Among 9 crystals that contain zinc, which one has a volume per atom of 12.4 Å³, to within 0.4 Å³? Candidates are calculated one after the other with r2SCAN in the unnamed code. For all candidates, the mean atomic mass is available in advance. The values are as follows.

```
candidate  structure  mean atomic mass (u)
ZnCdO2         P-6m2                    52
MgZnO2          C2/c                    30
ZnTeH4N2        P2_1                    28
ZnMoO4        I4_1/a                    38
Zn3CdS4         P3m1                    55
MgHf2ZnO6         R3                    54
SrZnO2          Cmcm                    46
MgZn3Se4          Cc                    67
Cu2ZnSnS4      P-42m                    55
```

For crystals that contain zinc, previous results indicate that the volume per atom is mostly larger where the mean atomic mass is higher. The next candidate is chosen on this basis.

The first candidate is MgZnO2, whose volume per atom comes out as 9.5 Å³.

This is too low, so a crystal with a higher mean atomic mass is chosen next: ZnMoO4, with a mean atomic mass of 38 u. It gives 11.2 Å³.

A linear estimate from the two most recent results puts the target near a mean atomic mass of 44 u. The nearest remaining candidate is SrZnO2 (46 u), which yields 13.8 Å³.

After three runs, the workflow stops with no result in the required range. The selection rule, applied to the values computed so far, indicates a mean atomic mass between 38 u and 46 u for the wanted crystal. None of the candidates not yet computed lies in this range. The value closest to it is 11.2 Å³, obtained for ZnMoO4.